Which of the crystals of space group P4/mmm that contain nitrogen reaches a given Young's modulus

The runs below search 11 crystals of space group P4/mmm that contain nitrogen for one whose Young's modulus is 391.19 GPa, allowing 10.00 GPa either way. Each run covers one candidate and uses PBEsol in VASP 6.6.1.

Earlier calculations give the formation energy for every candidate, as shown in the following table.

<table>
<tr><th>candidate</th><th>formation energy (eV/atom)</th></tr>
<tr><td>GaInN2</td><td>0.09</td></tr>
<tr><td>ScBN2</td><td>-0.08</td></tr>
<tr><td>ScAl2InN4</td><td>-0.96</td></tr>
<tr><td>Al3InN4</td><td>-0.84</td></tr>
<tr><td>CaMg2BiN</td><td>-0.76</td></tr>
<tr><td>Hf2CN</td><td>-1.57</td></tr>
<tr><td>BaNa2BrN</td><td>-0.70</td></tr>
<tr><td>BaNa2IN</td><td>-0.62</td></tr>
<tr><td>HfNbN2</td><td>-1.60</td></tr>
<tr><td>HfVN2</td><td>-1.51</td></tr>
<tr><td>Al5InN6</td><td>-1.02</td></tr>
</table>

Within crystals of space group P4/mmm that contain nitrogen, previous results show an opposite trend between the two properties: as the formation energy increases, the Young's modulus mostly decreases. The next candidate is chosen with this in mind.

1. Al5InN6 is calculated first, with a result of 422.94 GPa.
2. To bring the result down, the search picks a crystal with a higher formation energy: Al3InN4 (-0.84 eV/atom). It gives 390.12 GPa.

The search stops here, since this crystal is the one that was looked for.